# Finding a crystal with the right band gap among crystals of two elements

Which of these 10 crystals of two elements has a band gap of 5.60 eV? We accept anything within 0.20 eV and check candidates one by one with B3LYP calculations in VASP 6.6.1. To guide the choice we have the mean atomic mass for all candidates, as listed here.

```
candidate    structure  mean atomic mass (u)
TiAs         CsCl type                 61.39
CuI        zinc blende                 95.22
PtSe           WC type                137.03
BN                Fmm2                 12.41
NaCl         CsCl type                 29.22
PbTe         CsCl type                167.40
SiO          CsCl type                 22.04
InP        zinc blende                 72.90
Ta2N         CdI2 type                125.30
MgO        zinc blende                 20.15
```

For crystals of two elements, earlier results suggest that a higher mean atomic mass mostly goes with a smaller band gap. That tells us which candidate to try.

We begin with BN. The calculation gives 6.20 eV. Too high. SiO, whose mean atomic mass is 22.04 u, is higher in mean atomic mass and gives 1.71 eV. Linearly, the last two results point to a mean atomic mass near 13.70 u. The closest candidate still open is MgO at 20.15 u, which gives 5.70 eV. This is the one, so we stop the search here.